## Adjustment of pressure to set the minimum direct gap of ScGaIn2O6 (P-6m2)

Calculations with PBEsol in Quantum ESPRESSO were used to find the pressure giving ScGaIn2O6 (P-6m2) a minimum direct gap of 1.873 eV, within 0.020 eV. The structures used here came from an earlier relaxation with PBE. Only the settings 0, 2, 4, 6 and 8 GPa were available for the runs.

The search began at 0 GPa, which gave 1.754 eV. After the first run at an extreme setting gave a value that was too low, the search was limited to settings on one side. The result for 4 GPa was 1.914 eV. Since the target fell between the runs at 0 GPa and 4 GPa, 2 GPa was tried next and gave 1.836 eV. No setting met the tolerance. The target of 1.873 eV lay between the results for the neighbouring settings 2 GPa and 4 GPa, but neither was close enough. The closer of the two was 2 GPa, with 1.836 eV. A straight line between the two results reached the target at about 2.9 GPa.